The question: at which biaxial strain in the (010) plane does the mean nearest-neighbour distance of Si3Ge (Imm2) reach 2.3832 Å, within 0.0009 Å? We answer it with PBEsol calculations in GPAW. Runs are possible only at 0, +0.5, +1 and +1.5 %.

The search begins at 0 %, where the value is 2.3658 Å. The current result is too low. We know that stretching a crystal usually moves its atoms apart. So we move to +1 %. The result there is 2.3785 Å. The linear estimate from the last two runs is about +1.37 %. We take +1.5 %, the closest available setting. The result is 2.3833 Å. This meets the target of 2.3832 Å. The search took three runs.